Objective: the share of Sb replaced by P at which ZnSnSb2 (I-42d) has a band gap of 1.3 eV, to within 0.1 eV. Method: rSCAN as implemented in VASP. Structural relaxation was performed with r2SCAN before the property calculations. Calculations are available only at the following settings: 25, 50, 87.5 and 100 %.

The search starts at 87.5 %, giving 0.7 eV. The result is below the target. A single run does not indicate the direction, so 50 % is tested next, giving 0.5 eV. The step went the wrong way. A run on the opposite side, at 100 %, gives 1.3 eV. With this result inside the tolerance, the search concludes after three runs.